### Searching crystals of space group P6_3mc for a given elastic constant C44

Using PBE in VASP, we calculate the elastic constant C44 of 13 crystals of space group P6_3mc one after the other until one reaches 11.6 GPa within 2.0 GPa. Previous calculations provide the formation energy of all candidates, and the following table summarizes them.

```
candidate  formation energy (eV/atom)
MgBeSe2                       -0.9234
MgHgTe2                       -0.5075
Mg3Te2Se                      -0.9843
Be2HgS3                       -0.6017
Ga2InSb3                      -0.1160
ScGa2N3                       -0.8053
SiPbC2                         0.8519
Ga2InAs3                      -0.2761
SrIn2SbP                      -0.5054
Zn3Te2Se                      -0.5165
SiGe                           0.0397
LiRuN                         -0.1156
TaSiC2                         0.0715
```

Within crystals of space group P6_3mc, a crystal with a higher formation energy mostly also has a higher elastic constant C44, according to earlier results. The choice of the next candidate rests on this. A first calculation, for TaSiC2, returns 58.6 GPa. The value lies above the target. We therefore choose Mg3Te2Se, with a lower formation energy of -0.9843 eV/atom, and obtain 11.5 GPa. The crystal therefore satisfies the condition, and the search stops here.